The question here is at which biaxial strain in the (11-20) plane the volume per atom of MnNiP (P-62m) reaches 11.53 Å³, within 0.02 Å³. We answer it with PET-OMat-S calculations in UPET 0.3.1. The list of possible settings is short: -1.6, -0.8, 0, +0.8 and +1.6 %. Nothing outside that list can be run.

We begin at 0 %, which gives 11.32 Å³. Here the physics tells us where to go: stretching a crystal usually gives it more volume. Our value is too low, so we step to +0.8 % and get 11.43 Å³. The linear estimate from the last two runs is about +1.53 %. We take +1.6 %, the nearest setting we have, which gives 11.54 Å³. That falls within the tolerance, so we are done.

Here are all the runs described above, in the order they were made.

```
strain (%)  volume per atom (Å³)
0                          11.32
0.8                        11.43
1.6                        11.54
```